We have 11 crystals with the rutile structure and want one whose mean nearest-neighbour distance is 2.855 Å, plus or minus 0.030 Å. One candidate at a time, we calculate it with PET-OMAD-S in UPET.

What we already know for every candidate is the mean atomic mass, listed here.

\begin{tabular}{lr}
\hline
candidate & mean atomic mass (u) \\
\hline
Ti2N & 36.58 \\
CaF2 & 26.02 \\
NbO2 & 41.63 \\
CaBr2 & 66.63 \\
PbCl2 & 92.70 \\
BeH2 & 3.68 \\
PbBr2 & 122.34 \\
Hf2N & 123.66 \\
Na2O & 20.66 \\
GeS2 & 45.58 \\
TeO2 & 53.20 \\
\hline
\end{tabular}

So for crystals with the rutile structure, the earlier results suggest a rule: when the mean atomic mass is higher, the mean nearest-neighbour distance is mostly larger too. We use that to pick candidates.

So we try NbO2 first, and the mean nearest-neighbour distance is 2.008 Å. Too low. We go to a higher mean atomic mass and take PbBr2, whose mean atomic mass is 122.34 u. That gives 3.003 Å. Since that's too high, we look for a lower mean atomic mass. For CaBr2 the mean atomic mass is 66.63 u, and the result is 2.866 Å. So this crystal is the match, and the search ends after three runs.